The question is at which biaxial strain in the (001) plane the mean nearest-neighbour distance of Fe5Ni3Pt2 (P4/mmm) reaches 2.512 Å, within 0.001 Å. Calculations with PBEsol in VASP are used to answer it. No settings other than -1, -0.5, 0, +0.5 and +1 % could be computed in this series.

The series began at 0 %, with a result of 2.515 Å. Given that stretching a crystal usually moves its atoms apart, a value that is too high indicates on which side the next setting should lie. Accordingly, -1 % was chosen and gave 2.508 Å.

A linear estimate from the last two results places the target near -0.43 %. The run at -0.5 %, the closest setting available, gave 2.512 Å. The result agrees with the target of 2.512 Å within the tolerance, so no further runs are needed. The search took three runs.